A density of 5.07 g/cm³ is wanted, within 0.20 g/cm³. The candidates are 14 crystals of space group Amm2. Each is calculated in turn, with WC in SIESTA. The table below gives the known mean atomic mass of every candidate.

| candidate | mean atomic mass (u) |
|---|---|
| HfPbO3 | 86.7 |
| Ti3Ag5 | 85.4 |
| ZrHfCo4Si2Ge2 | 70.7 |
| Pd5RuGe3 | 94.6 |
| Sr2ScNbO6 | 40.9 |
| Sr2TaBiO6 | 66.1 |
| VTlF8 | 40.7 |
| BaTi2SnO6 | 44.8 |
| MgCd3Te4 | 109.0 |
| NbTlF8 | 44.9 |
| Sr2ZrHfO6 | 54.1 |
| BaSrTi2O6 | 41.7 |
| TaTlF8 | 53.7 |
| Ga4SbAs3 | 78.2 |

For crystals of space group Amm2, earlier results indicate that mean atomic mass and density mostly rise together. The candidates are chosen with this in mind.

The search begins with NbTlF8. It gives 5.33 g/cm³.

The value is too high. The next candidate, Sr2ScNbO6, has a lower mean atomic mass (40.9 u). For it, 5.12 g/cm³ is obtained.

The target of 5.07 g/cm³ is met by this crystal. The search stops here.